**Selection of crystals of space group P3m1 that contain selenium by bulk modulus**

For 13 crystals of space group P3m1 that contain selenium, the bulk modulus is calculated successively with LDA in SIESTA 5.4.2 until one is found with a value of 70 GPa, within 1 GPa. Previous calculations have established the formation energy of each candidate, and these values are summarized in the table.

| candidate | formation energy (eV/atom) |
|---|---|
| HfSnSe3S | -0.9232 |
| MgZnSe2 | -0.9016 |
| ZrTeSe | -1.1639 |
| Hf2SeS3 | -1.7082 |
| CdGeSe | -0.0756 |
| Zn4Hg2Te3Se3 | -0.2907 |
| PtTeSe | -0.3113 |
| MgCdHgSe3 | -0.6655 |
| LiInSe2 | -0.8033 |
| Zn3CdTe2SeS | -0.3852 |
| ZnGeSe | -0.0143 |
| Sn3TeSeS | -0.4785 |
| Zr2SeS3 | -1.7126 |

In crystals of space group P3m1 that contain selenium, a higher formation energy has usually been associated with a higher bulk modulus. This observation, limited to crystals of space group P3m1 that contain selenium, guides the order in which candidates are examined.

1. The search begins with LiInSe2, for which the calculation gives 36 GPa.
2. As the result is too low, ZnGeSe is chosen next, its formation energy of -0.0143 eV/atom being higher. It produces 69 GPa.

This crystal thus satisfies the condition of the search, which ends here.